**SrCaZrTiO6 (P4/n): transverse strain controlled by strain along [110] under uniaxial stress**

Question: at which strain along [110] under uniaxial stress does the transverse strain of SrCaZrTiO6 (P4/n) reach -0.57 %, within 0.06 %? Calculations with rigid-ion Morse in LAMMPS answer it. The accessible settings are limited to -2.4, -1.2, +1.2 and +2.4 %.

At +1.2 % the first run gives -0.30 %. The result so far is too high. As a crystal that is stretched in one direction usually shrinks across it, the search moves to +2.4 %, which yields -0.58 %. This lies within the tolerance of the target, so no further run is needed. Total: two runs.